### Which pressure gives CsCaF3 (cubic perovskite) the wanted mean nearest-neighbour distance

The mean nearest-neighbour distance of CsCaF3 (cubic perovskite) should come to 2.356 Å, within 0.003 Å. The question is which pressure achieves this, and LDA calculations in CP2K 2026.2 settle it. Runs were possible at a fixed set of values, namely 0, 2, 4 and 6 GPa.

We start at 0 GPa. The result is 2.398 Å. A known effect guides the next step: pressure usually brings the atoms closer together. The value so far is too high. So the search moves to 2 GPa. That run gives 2.375 Å. A linear estimate from the last two runs puts the target near 3.7 GPa. We run at 4 GPa, the nearest setting. The result is 2.355 Å. This result is close enough to the target of 2.356 Å. The search is over after three runs.